To identify the pressure giving a change in volume per atom of -1.0 % (tolerance 0.1 %) for Nb5Si3 (P6_3/mcm), we performed PBE calculations in VASP at several settings. Runs are available at 2, 4, 6 and 8 GPa and at no other settings.

The first run, at 8 GPa, gives -3.9 %.
Since the first run was made at an extreme setting and the value obtained was too low, the remaining settings all lie on one side. Of these, 6 GPa is the next, and it gives -3.0 %.
The last two values, joined by a straight line, point to about 1.6 GPa. Since 2 GPa is the closest available setting, it was used next and gives -1.0 %.
This meets the target within the tolerance, and the search is therefore complete.